Among 8 crystals that contain indium, find one with a band gap of 2.209 eV (tolerance 0.070 eV). Calculations: PBE+U in the unnamed plane-wave code, one candidate per run.

Earlier calculations give the volume per atom of each candidate:

| candidate | structure | volume per atom (Å³) |
|---|---|---|
| Zn2AlGa2InO8 | C2/m | 11.146 |
| LiInO2 | R-3m | 11.299 |
| AlInCu2O4 | P-3m1 | 12.324 |
| Li3InCo2O6 | C2/m | 9.303 |
| Li3In2CoO6 | C2/m | 10.362 |
| InGaZnO4 | Imma | 12.023 |
| MnInO3 | P6_3/mmc | 12.254 |
| GaInCu2O4 | P-3m1 | 12.877 |

Among crystals that contain indium, those with a larger volume per atom have mostly had a smaller band gap in earlier results. That guides which candidate to try.

The first candidate is AlInCu2O4, with a band gap of 1.431 eV. Fell short. Next, LiInO2, whose volume per atom is smaller at 11.299 Å³, gives 2.245 eV. So this one matches 2.209 eV, and the search ends here.